Candidates for a given density among crystals that contain titanium

It is to be found which of 12 crystals that contain titanium reaches a density of 10.5 g/cm³ to within 0.2 g/cm³. For this, PBE calculations in GPAW are run on one candidate at a time.

The following table gives the mean atomic mass, already known, for each candidate.

| candidate | mean atomic mass (u) |
|---|---|
| TiW5 (Cmmm) | 161.18 |
| TiVSi3Ge (C2) | 42.62 |
| TiCo2 (cubic Laves) | 55.24 |
| TiO2 (P4_2nm) | 26.62 |
| SrZrTiSnO6 (F-43m) | 44.14 |
| Ti3Se4 (P6_3/m) | 65.64 |
| TiCo2PtSi4 (Pm) | 59.14 |
| TiTa (CsCl type) | 114.41 |
| TiCo4W (P-6m2) | 77.91 |
| HfTi2GeO8 (Imm2) | 39.57 |
| TiZn (CsCl type) | 56.62 |
| Ba2TiSnO6 (P4/mmm) | 53.72 |

For crystals that contain titanium, it is known from earlier results that a higher mean atomic mass mostly goes with a higher density. Candidates are chosen with this in mind.

A first calculation was made for TiVSi3Ge, giving 5.1 g/cm³.

Since the result was too low, TiTa was chosen next for its higher mean atomic mass of 114.41 u. A value of 10.8 g/cm³ was obtained.

The last result lies above the target, which points to a crystal with a lower mean atomic mass. TiCo4W, at 77.91 u, produces 10.6 g/cm³.

Since this crystal meets the target, it is taken as the result of the search, which required three runs.